The question here is which of the 10 crystals of space group Cm comes to a formation energy of -3.033 eV/atom, to within 0.080 eV/atom. Calculations are done one candidate at a time, with PBEsol in GPAW 26.7.0. The table below gives the known mean atomic mass for every candidate.

| candidate | mean atomic mass (u) |
|---|---|
| Mg5Zn3TeSeS6 | 44.8 |
| Ge4Te3S5 | 69.5 |
| Sc3AlInN5 | 34.7 |
| Sc3InO6 | 34.6 |
| ZrHfGe2O8 | 45.2 |
| Ni8Si7Ge | 46.2 |
| MgZnCd2O4 | 47.3 |
| Mg2Zn5O7 | 34.8 |
| MgZn2O3 | 33.8 |
| Ni7RuSi8 | 46.0 |

The choice was guided by earlier results for crystals of space group Cm: where the mean atomic mass is higher, the formation energy is mostly higher as well.

1. The search begins with Ge4Te3S5, whose formation energy comes out at -0.138 eV/atom.
2. Too high. Moving to a lower mean atomic mass, the search takes Mg2Zn5O7, at 34.8 u, which returns -1.795 eV/atom.
3. With the result too high, the next choice is Sc3InO6, which has a lower mean atomic mass (34.6 u). The calculation gives -3.058 eV/atom.

The result lies within the tolerance, which makes this the crystal being looked for.